The question is which biaxial strain in the (0001) plane brings the density of NbWTe4 (P-6m2) to 8.536 g/cm³, within 0.020 g/cm³. Calculations with rev-vdW-DF2 in VASP 6.6.1 answer it. Runs are possible only at -3, -2, -1 and 0 %.

First setting: 0 %. Result: 8.381 g/cm³. The value so far is too low. It is known that stretching a crystal usually lowers its density. This points to -1 %. The run there gave 8.485 g/cm³. Right direction, too small a step. The next setting is -2 %. It yields 8.594 g/cm³. No setting meets the target. The neighbouring settings -2 % and -1 % bracket 8.536 g/cm³. Neither result is within the tolerance. The closer one is -1 %, at 8.485 g/cm³. A straight line between the two reaches 8.536 g/cm³ at about -1.5 %.

All runs appear below in the order in which they were made.

| strain (%) | density (g/cm³) |
|---|---|
| 0 | 8.381 |
| -1 | 8.485 |
| -2 | 8.594 |